## Determination of the biaxial strain in the (0001) plane at which SnPb4Se3S2 (R-3m) attains a prescribed strain normal to the plane

The following question is considered: at which biaxial strain in the (0001) plane is a strain normal to the plane of -1.2 % obtained for SnPb4Se3S2 (R-3m), within 0.2 %? It is answered by calculations with PBEsol in VASP. The settings open to calculation are restricted to -2, -1, +1 and +2 %.

The starting point is -2 %, for which 2.1 % is found.

The value obtained so far is too high. Since a crystal that is stretched in a plane usually gets thinner across it, the next run is made at +1 %, which gives -1.1 %. This value lies within the tolerance of the target, so the search is concluded after two runs.